Finding the biaxial strain in the (100) plane that gives Sb2Se3 (Pnma) a chosen strain normal to the plane

Runs with PBE+D3(BJ) in VASP are used to find the biaxial strain in the (100) plane that brings the strain normal to the plane of Sb2Se3 (Pnma) to 2.3 %, within 0.2 %. The choice is limited to -2, -1, +1 and +2 %, since runs are possible only there.

A first run at +1 % yields -0.9 %. The value so far is too low. Since a crystal that is stretched in a plane usually gets thinner across it, the next setting is -2 %, which gives 2.2 %. This meets the target of 2.3 % within the tolerance after two runs.